The question is which of 16 films that contain niobium has a work function of 4.432 eV, within 0.040 eV. The work function is calculated one candidate at a time with PBEsol in Quantum ESPRESSO. The table below gives the mean nearest-neighbour distance of each candidate, taken from earlier calculations.

| candidate | crystal structure | film | mean nearest-neighbour distance (Å) |
|---|---|---|---|
| Nb2CrCN2(001) | Immm | 4.6 Å | 2.0977 |
| NbP(110) | I4_1md | 5.9 Å | 2.4514 |
| NbGeSb(100) | P4/nmm | 9.2 Å | 2.7061 |
| HfNb2N3(11-20) | – | 9 Å, Hf at the surface | 2.1517 |
| Ti3Nb2N5(001) | Immm | 7.6 Å | 2.0784 |
| NbMo2(100) | Fmmm | 6.3 Å | 2.5904 |
| NbO(110) | Pm-3m | 9.9 Å | 2.0124 |
| TaNbN(100) | P4/nmm | 6.2 Å | 2.0966 |
| Nb3Te4(0001) | P6_3/m | 9.0 Å | 2.7229 |
| TiNbN2(11-20) | P-6m2 | 5.8 Å | 2.0316 |
| TaNbC2(11-20) | R-3m | 7.9 Å | 2.1395 |
| TiNbSi4(110) | F222 | 4.1 Å | 2.4848 |
| Nb2W(001) | Fmmm | 6.9 Å | 2.7335 |
| Nb3CN2(100) | C2/m | 9.4 Å | 2.1013 |
| Nb2RuWN3(100) | Imm2 | 10.5 Å | 2.0708 |
| TaNbN2(10-10) | P-3m1 | 10.0 Å | 2.1577 |

Within films that contain niobium, the mean nearest-neighbour distances and work functions from earlier results mostly rise together. A larger mean nearest-neighbour distance thus points to a larger work function. This guides which candidate is tried next.

The first candidate is Nb2W(001). Its work function comes out as 4.605 eV. This is too high. A crystal with a smaller mean nearest-neighbour distance is next: NbMo2(100), with 2.5904 Å. It gives 3.885 eV. A straight line through the last two results puts the target at a mean nearest-neighbour distance of about 2.6991 Å. Of the crystals left, NbGeSb(100) comes nearest with 2.7061 Å, and it gives 4.426 eV. This matches the target of 4.432 eV within the tolerance. It is the crystal that was sought.